Goal: a maximum zone-centre phonon frequency without LO shift of 338.68 cm⁻¹, within 30.00 cm⁻¹, among 12 crystals that contain silicon. The maximum zone-centre phonon frequency without LO shift comes from PET-MAD-S 1.6 calculations in UPET 0.3.1, one candidate at a time.

Below, the candidates are listed with their mean nearest-neighbour distance, taken from earlier calculations.

```
candidate    structure  mean nearest-neighbour distance (Å)
Zr4SiC3       P6_3/mmc                                2.374
Ta2SiC            Pmmn                                2.245
Ba2SiGeF12        C2/m                                1.878
TiPt3Si3Ge          Pm                                2.473
Si4GeC5           Imm2                                1.894
TiSiO4           F-43m                                1.647
Ti6Nb2Si7Ge       Pmmm                                2.591
Zr3NbSi2Ge2         Pm                                2.606
Si2Ge3Sn            Cc                                2.435
TiVSi2            Pmmm                                2.558
ZrTi2WSi8         Amm2                                2.499
Si3Sn4C9          P3m1                                1.855
```

The choice is guided by earlier results for crystals that contain silicon. In these, crystals with a larger mean nearest-neighbour distance mostly have a lower maximum zone-centre phonon frequency without LO shift.

I start with TiPt3Si3Ge, which gives 379.92 cm⁻¹.

Above target. The next choice is ZrTi2WSi8, with a larger mean nearest-neighbour distance of 2.499 Å, giving 459.35 cm⁻¹.

The result for ZrTi2WSi8 goes against the guide, so mean nearest-neighbour distance cannot be the only factor. The search continues from here. Since the value is too high, a larger mean nearest-neighbour distance is needed. Zr3NbSi2Ge2 has 2.606 Å and gives 348.71 cm⁻¹.

So this is the crystal that fits the target of 338.68 cm⁻¹. The search ends after three runs.